The task was to set the biaxial strain in the (001) plane so that WMoO5 (Amm2) had a density of states near the Fermi level of 0.48 states/eV per atom, within 0.01 states/eV per atom. Calculations with revTPSS in VASP 6.6.1 answered it. The geometries came from an earlier relaxation with r2SCAN. The answer had to come from runs at 0, +1.2, +2.4 and +3.6 %. Those were the only settings allowed.

A first run at +2.4 % came out at 0.41 states/eV per atom. The value lay below the target. One run could not tell us which way to move. At +3.6 %, we got 0.48 states/eV per atom. This lay within the tolerance of the target, so we stopped.